For WO3 (P6/mmm), a mean nearest-neighbour distance of 1.9002 Å is wanted, within 0.0020 Å. The biaxial strain in the (11-20) plane that gives it is found from MS-B86bl calculations in VASP. Available settings: -2.4, -1.2, 0, +1.2 and +2.4 %. No other settings can be run.

The search is started at 0 %. The result is 1.9140 Å. The present value is too high. The side to search is set by a known relation: stretching a crystal usually moves its atoms apart. Accordingly -2.4 % is used. It yields 1.8853 Å. By a linear estimate, about -1.2 % is needed. This is rounded to -1.2 %. There, 1.8996 Å is obtained. The target of 1.9002 Å is therefore reached within the tolerance. The search stops here.